## Locating a prescribed density within crystals of space group C2/m

There are 13 crystals of space group C2/m to choose from. We look for one with a density of 5.3 g/cm³, within 0.2 g/cm³, calculating one candidate at a time with r2SCAN in VASP 6.6.1. The mean atomic mass of every candidate is already known. The table lists it.

```
candidate   mean atomic mass (u)
TaNb4N5                    62.26
VWGe4                      87.55
TaNb2N3                    68.13
Zr2Ti2NbN5                 44.11
Ni3S4                      43.47
Ti3Se4                     65.64
BaSi2                      64.50
Cd6Te3Se2S                103.94
YSc2AlN4                   32.73
La2ScAlO6                  44.58
HfTa3O8                    70.78
TiTaAl6                    48.84
LaZrAl8                    44.60
```

Among crystals of space group C2/m, a higher mean atomic mass has mostly gone with a higher density in earlier results. The search uses this to choose among the candidates. The first candidate is LaZrAl8. Its density comes out as 3.8 g/cm³. This is too low, so a crystal with a higher mean atomic mass comes next. It is TaNb4N5, with a mean atomic mass of 62.26 u, and it gives 9.5 g/cm³. A straight line through the last two results puts the target at a mean atomic mass of about 49.25 u. Among the remaining candidates, TiTaAl6 comes nearest with 48.84 u, and it gives 5.2 g/cm³. This lies within the tolerance. This crystal is the one that was sought.